Let us find the share of P replaced by As at which AlP (zinc blende) reaches a mean nearest-neighbour distance of 2.4108 Å, to within 0.0050 Å. We try settings one at a time, calculating each with MACE at the MACE-MPA-0 level. Only the settings 0, 25, 50, 75 and 100 % are open to us, so we work with these.

Our first try is at 100 %, and it comes out at 2.4762 Å. We began at one end of the range and got a value above the target. The search can only continue in one direction now. Trying 50 % gives 2.4092 Å. This is within the tolerance, so the search ends here. If we interpolate between the runs, the value 2.4108 Å itself lies at about 51.2 %.